The task was to identify which of 9 aluminium-doped crystals has a substitution energy of 1.46 eV within 0.09 eV. The substitution energy was computed successively for individual candidates with PBE in VASP 6.6.1.

Values of the change in volume per atom from earlier calculations are collected for all candidates in the following table.

```
candidate    crystal structure                      defect  change in volume (%)
Si3C                      P3m1  Al-doped, cell of 32 atoms                  5.73
Mg2ScGa3O8                  Cm  Al-doped, cell of 28 atoms                 -1.32
Zn2SeS                   P-4m2  Al-doped, cell of 32 atoms                  1.58
ZnCd3Te2Se2               P3m1  Al-doped, cell of 32 atoms                 -0.44
HfGeO4                  I4_1/a  Al-doped, cell of 24 atoms                 -0.22
ZnGeAsP                    R3m  Al-doped, cell of 28 atoms                  0.52
W2MoSi6                   C2/m  Al-doped, cell of 27 atoms                  0.56
ZnCdTe2                   P3m1  Al-doped, cell of 36 atoms                  1.22
MoSn3S8                   R-3m  Al-doped, cell of 24 atoms                 -2.50
```

Earlier results for aluminium-doped crystals show that those with a larger change in volume per atom mostly have a higher substitution energy. This trend was used to guide the choice among the candidates. For Al-doped ZnCd3Te2Se2, the first candidate, the calculation yields 0.41 eV. Since the result is too low, Al-doped ZnCdTe2, whose change in volume per atom is larger at 1.22 %, was calculated next, giving 0.80 eV. As the result falls short of the target, we turned to a crystal with a larger change in volume per atom, namely Al-doped Zn2SeS (1.58 %), which yields 0.81 eV. With the value below the target, the search moved to Al-doped Si3C, a crystal with a larger change in volume per atom (5.73 %), which gives 1.41 eV. As this value matches the target within the tolerance, the search ends with this crystal, after four runs in total.